Which of the sheets that contain oxygen has the wanted electron affinity

Which of 15 sheets that contain oxygen has an electron affinity of 5.5 eV, within 0.2 eV? To find out, I calculated the electron affinity for one candidate at a time. I used r2SCAN+rVV10 in VASP. The crystal structures had been relaxed with rev-vdW-DF2 before these calculations. We begin with known values. The following table gives the band gap of each candidate from earlier calculations.

```
candidate,form,band gap (eV)
NiPtO4,2 layers,0.642
CrClO,2 layers,1.459
MoO3,2 layers,1.971
HfSnO3,2 layers,2.833
Sn2PbO3,2 layers,1.653
SnSO4,single layer,4.803
PbC2O4,2 layers,3.225
PbO,5 layers,1.745
SnPbO2,single layer,2.905
NiH2O2,2 layers,1.959
Tl2O,2 layers,1.137
CrBrO,2 layers,1.197
SnO,5 layers,0.434
GePbO2,single layer,2.704
VClO,2 layers,0.156
```

Earlier results for sheets that contain oxygen show a trend. Those with a larger band gap mostly have a smaller electron affinity. We use this to guide the choice.

The first candidate is SnO. Its electron affinity comes out as 3.9 eV.

The result falls short of the target. The next crystal needs a smaller band gap. VClO fits this with 0.156 eV. Its result is 5.4 eV.

The target of 5.5 eV is met within the tolerance. The search over crystals took two runs.